Finding the strain along [0001] under uniaxial stress at which Gd2C (R-3m) reaches a target volume per atom

Our aim is to find the strain along [0001] under uniaxial stress at which Gd2C (R-3m) has a volume per atom of 23.36 Å³, within 0.03 Å³. To this end we carry out a series of HSE06 calculations in the unnamed plane-wave code. The calculations, however, can be carried out only at -3, -2, -1 and 0 %, so any answer has to come from among these settings.

Starting at 0 %, we obtain 23.95 Å³. So far the result is too high. Physics tells us that stretching a crystal usually gives it more volume, and following that hint we move to −2 %, where the value comes out at 23.57 Å³. A linear estimate from the last two runs places the target near −3.1 %. The nearest setting we can use is −3 %, and there the calculation gives 23.38 Å³. This meets the target of 23.36 Å³ within the tolerance, which brings the search to an end.